For Mg2Si (Fm-3m), the width of the top valence band should reach 2.69 eV, within 0.02 eV. The task is to find the pressure at which this happens. Each run is an r2SCAN calculation in the unnamed code. We were limited to runs at -2, -1, 0, 0.9, 2.1, 4.5, 9, 15 and 22.5 GPa.

The first calculation is at 9 GPa. The result is 3.03 eV.

So far the value is too high. A single run cannot show the direction. The next run is at 4.5 GPa. It gives 2.90 eV.

Following a straight line through the last two points, the target lies near −2.77 GPa. The next run is therefore at −2 GPa. It gives 2.65 eV.

The last two runs define a straight line. This line reaches the target at roughly −0.96 GPa. The run at the nearest setting, −1 GPa, gives 2.70 eV.

This result is within the tolerance of the target. The search ends here.

All runs are collected in the following table. They appear in the order in which they were done.

```
pressure (GPa)  top valence band width (eV)
9                                      3.03
4.5                                    2.90
−2                                     2.65
−1                                     2.70
```